Of 9 crystals that contain gallium, the one whose formation energy equals -0.2002 eV/atom to within 0.0500 eV/atom is to be identified. Calculations are done singly, with MACE-MPA-0 using MACE.

As a guide, the mean atomic mass of each candidate is tabulated below.

```
candidate   structure  mean atomic mass (u)
GaInO3             Cm                    47
Al5Ga3As7P         Cm                    56
Ti4GaSn         P-6m2                    63
Ga6Sb5As         P3m1                    92
GaInS3            R-3                    56
YAlGa2As4          Pm                    69
AlGaHg2O4       P-3m1                    70
Y3Ga2InN6          Cm                    50
Y2Al3GaN6          Cm                    34
```

For crystals that contain gallium, previous results indicate that the formation energy is mostly higher when the mean atomic mass is higher. This is used to order the candidates. The search began with AlGaHg2O4. Its formation energy came out as -1.6030 eV/atom. The value lies below the target. The next calculation was for Ga6Sb5As, which has a higher mean atomic mass (92 u), and the result was -0.1763 eV/atom. This identifies the crystal in question, and no further candidates were examined.